The aim is to find the biaxial strain in the (0001) plane at which the volume per atom of ScGa2InO6 (R3) reaches 10.713 Å³, within 0.020 Å³, using r2SCAN calculations in VASP. We can run the calculations at -1.5, -0.75, 0, +0.75 and +1.5 %, and at no other settings.

Starting at 0 %, the calculation gives 10.880 Å³. The value so far is too high. Because stretching a crystal usually gives it more volume, the next run uses -0.75 %, which gives 10.791 Å³.

A straight line through the last two runs reaches the target at about -1.41 %. The nearest available setting is -1.5 %, which gives 10.701 Å³. Here the result falls within the tolerance around the target 10.713 Å³, and the search ends.

Below, the runs described in this report are given in the order in which they were performed.

| strain (%) | volume per atom (Å³) |
|---|---|
| 0 | 10.880 |
| -0.75 | 10.791 |
| -1.5 | 10.701 |